### Finding the biaxial strain in the (100) plane that gave BaTeCNCl (P2_1/m) a set band gap

Aim of this series: the biaxial strain in the (100) plane giving BaTeCNCl (P2_1/m) a band gap of 3.324 eV within 0.020 eV, found from runs with HSE06@PBE in GPAW. Geometry: relaxed with PBE prior to the calculations recorded here. The runs were limited to -2.4, -1.2, 0, +1.2 and +2.4 %. No other settings were possible.

Started at 0 %. Result: 3.499 eV. Since the value was too high and one run gave no direction, the next run was placed at −2.4 %. Result: 3.322 eV. This result was close enough to the target of 3.324 eV, within the tolerance, and the search was finished.